Search for the pressure at which Zn3Al2Pd3 (Pmm2) reaches a target lattice parameter c

The lattice parameter c of Zn3Al2Pd3 (Pmm2) is to reach 4.82 Å, within 0.01 Å, by choice of the pressure. Runs use PBE in GPAW 26.7.0. The settings open to calculation are 0, 3, 6, 9 and 12 GPa, and no others.

At 0 GPa the result is 4.91 Å. The current value is too high. It is known that pressure usually shortens the lattice parameters. The next setting is therefore 3 GPa, giving 4.86 Å.

By a straight line through the last two runs, the target lies near 5.4 GPa. At 6 GPa, the nearest available setting, the result is 4.82 Å. This is within the tolerance. The search is complete after three runs.